**Target minimum direct gap of GaInSe2 (single layer): scan over biaxial strain in its plane**

The task was to find the biaxial strain in its plane at which the minimum direct gap of GaInSe2 (single layer) reached 1.34 eV, within 0.02 eV. This was answered with calculations using LDA in FLEUR MaX-R8.1. Before these calculations, the structures were relaxed with r2SCAN. Only the settings 0, +0.75, +1.5 and +2.25 % were accessible to the calculations.

A first run was made at 0 %. It gave 1.47 eV. The opening run sat at one end of the range of settings, and its result was too high. That left settings on one side only, and the run at +0.75 % that followed gave 1.34 eV. This was close enough to the target, and we stopped the search at that point.